Using VASP 6.6.1 with PBEsol, I determine at which strain along [001] under uniaxial stress the transverse strain of NiPt4Mo2Si5 (Pm) is -0.387 %, to within 0.070 %. I can run the calculations only at the following settings: -2, -1, +1 and +2 %.

The first run, at -1 %, gives 0.377 %. The result so far is too high. Since a crystal that is stretched in one direction usually shrinks across it, I move to +1 %, which gives -0.348 %. This meets the target of -0.387 %: at +1 %, the value is -0.348 %. The search took two runs.